We are looking for a crystal with an elastic constant C11 of 254.5 GPa, give or take 10.0 GPa, among 13 crystals that contain silicon. Each candidate is calculated in turn with PET-OMat-S, using UPET 0.3.1. Values of volume per atom already calculated for the candidates:

```
candidate     structure  volume per atom (Å³)
Ni3Ru2Si10       I4/mmm                  14.1
Si5Pb3C4           P3m1                  17.7
Pt4SiGe           P-6m2                  15.6
Si3Ge              P3m1                  21.1
ZrSi3Ge2N8         R-3m                  10.0
SiC              P6_3mc                  10.5
Si6SnPb             R3m                  24.3
Pd2SiGe          P4/mmm                  15.4
SiGe        zinc blende                  22.0
Co2NiSiGe          P3m1                  12.4
Mo2SiC             R-3m                  12.9
PdIrSi            P-62m                  14.5
Si3Ge5Sn2           R3m                  25.0
```

For crystals that contain silicon, earlier data show a lower elastic constant C11 mostly accompanying a larger volume per atom. That trend informs which candidate comes next. A first run on Co2NiSiGe returns an elastic constant C11 of 286.7 GPa. Too high. Moving to a larger volume per atom, we try Ni3Ru2Si10 (14.1 Å³), which gives 197.6 GPa. The last two results, joined by a straight line, point to a volume per atom of about 13.0 Å³. Running Mo2SiC (12.9 Å³), the nearest remaining, gives 248.4 GPa. This crystal is the one sought, and the search ends.